Using PBEsol in CP2K, we go through 13 crystals with the rock-salt structure one by one, looking for a minimum direct gap of 5.79 eV within 0.20 eV.

For every candidate, the mean atomic mass is known in advance. Here they are:

```
candidate  mean atomic mass (u)
CaO                       28.04
GeTe                     100.11
SrTe                     107.61
RbBr                      82.69
KF                        29.05
BaSe                     108.15
CsF                       75.95
AlN                       20.49
SrSe                      83.30
CaSe                      59.52
BaO                       76.66
RbI                      106.18
LiF                       12.97
```

In earlier results for crystals with the rock-salt structure, the ones whose mean atomic mass is higher mostly have a minimum direct gap that is smaller, so the mean atomic mass is a useful guide here.

The search begins with RbBr. Its minimum direct gap is 4.08 eV. Below the target. CsF has a lower mean atomic mass, 75.95 u, and gives 5.70 eV. This is the crystal we were looking for, so the search stops here.